**Target band gap of MgZnF4 (Cmmm): search over biaxial strain in the (001) plane**

The biaxial strain in the (001) plane at which the band gap of MgZnF4 (Cmmm) comes to 5.799 eV, within 0.004 eV, is sought. Calculations were performed with r2SCAN in VASP. The crystal structures had been relaxed with LDA before these calculations. No settings other than -2.25, -1.5, -0.75 and 0 % were considered in the calculations.

The search is started at -1.5 %, where 5.773 eV is obtained.

This is too low, and the direction cannot be told from one run, so a second run is made at 0 %, giving 5.823 eV.

The last two runs, joined by a straight line, place the target at about -0.72 %. At -0.75 %, the nearest setting available, 5.800 eV is obtained.

The target of 5.799 eV is met at -0.75 %, with 5.800 eV, after three runs.